The aim is to identify which of 11 films that contain rubidium has an ionisation energy of 6.266 eV within 0.200 eV. Candidates are calculated one after another with PBE in VASP 6.6.1.

The band gap of each candidate, known from earlier calculations, is listed below.

```
candidate           crystal structure                    film  band gap (eV)
RbBiO2(001)                      C2/c                  10.1 Å          2.184
Rb2NiTe2(010)                    Immm                   8.2 Å          0.619
Cs3RbK2Au6Se6(010)                  –  11 Å, K at the surface          1.499
CsRbAu2Se2(010)                  Amm2                   7.2 Å          1.684
Rb2SnO2(100)               P2_12_12_1                  11.8 Å          1.938
Cs2Rb2Se3S3(010)                   Cm                  11.9 Å          1.097
Rb2O(10-11)                      R-3m                  10.9 Å          0.306
Rb2S3(100)                     Cmc2_1                  15.1 Å          1.355
CsRbICl(11-20)                    R3m                  10.2 Å          3.518
RbAsF6(11-20)                     R-3                   7.8 Å          5.147
RbAlF4(100)                    P4/mbm                   7.8 Å          5.850
```

In earlier results for films that contain rubidium, the ionisation energy is mostly higher when the band gap is larger. The selection of candidates is based on this.

As the first candidate, Rb2O(10-11) is calculated, and its ionisation energy comes out as 1.771 eV.

The last result falls short of the target. A candidate with a larger band gap is therefore calculated: CsRbICl(11-20) (3.518 eV), which yields 5.151 eV.

Drawing a straight line through the last two points, the target should sit near a band gap of 4.578 eV. RbAsF6(11-20) is nearest among those left, with 5.147 eV, and comes out at 9.442 eV.

The search was ended at this stage. According to the guiding rule and the values computed so far, a band gap between 3.518 eV and 5.147 eV would be required. None of the untried candidates has a band gap in that range. The closest value, 5.151 eV, was obtained for CsRbICl(11-20).